The task is to locate the biaxial strain in the (001) plane for which the in-plane stress of RbZn4As3 (P4/mmm) equals -0.58 GPa, with a tolerance of 0.10 GPa. All runs use PBE in the unnamed plane-wave code. Because the runs were restricted to -1.5, -0.75, +0.75 and +1.5 %, intermediate settings are not considered here.

Starting at +0.75 %, the calculation returns 0.61 GPa. Given that more stretching needs more tensile stress, and that the present value is too high, the setting -1.5 % follows. Its result is -1.11 GPa. Drawing a straight line through the two most recent results puts the target near -0.81 %. The closest setting that can be used, -0.75 %, yields -0.63 GPa. The result is close enough to the target value of -0.58 GPa, so the search ends after three runs.